We seek the biaxial strain in the (001) plane at which NaLaTi2O6 (I-42m) has a volume per atom of 11.75 Å³, within 0.04 Å³. The calculations use PBEsol in VASP. We can run the calculation at -2.4, -1.2, 0, +1.2 and +2.4 %, and at no other setting.

At 0 %, the first run yields 11.39 Å³.

The value so far is too low. We know that stretching a crystal usually gives it more volume. The next setting is therefore +2.4 %. It gives 11.76 Å³. The target of 11.75 Å³ is met within the tolerance. The search stops here.